Which of 9 crystals of space group P4/mmm has a mean nearest-neighbour distance of 2.693 Å, within 0.020 Å? The mean nearest-neighbour distance is calculated with HSE06 in the unnamed plane-wave code, one candidate at a time.

For each candidate, the mean atomic mass is available in advance, as shown below.

```
candidate  mean atomic mass (u)
Y3Zn2Pd                    84.0
Ti2CuMo                    63.8
SrCuO2                     45.8
In2Co                      96.2
NbMoSi4                    50.2
Ti2CuW                     85.8
InP2BrO4                   40.1
Ti2AlW                     76.6
SrCaGe2O6                  36.9
```

In earlier results for crystals of space group P4/mmm, the mean atomic mass and the mean nearest-neighbour distance mostly rise together: a higher mean atomic mass is accompanied by a larger mean nearest-neighbour distance. The choice of candidates follows this trend. The first candidate is InP2BrO4, and its mean nearest-neighbour distance comes out as 2.125 Å. Too low a value calls for a higher mean atomic mass, and Ti2AlW, with 76.6 u, is calculated next, yielding 2.731 Å. The value exceeds the target. Next, Ti2CuMo is chosen for its lower mean atomic mass (63.8 u), and 2.685 Å is obtained. The crystal looked for is thus identified, its result matching the target of 2.693 Å.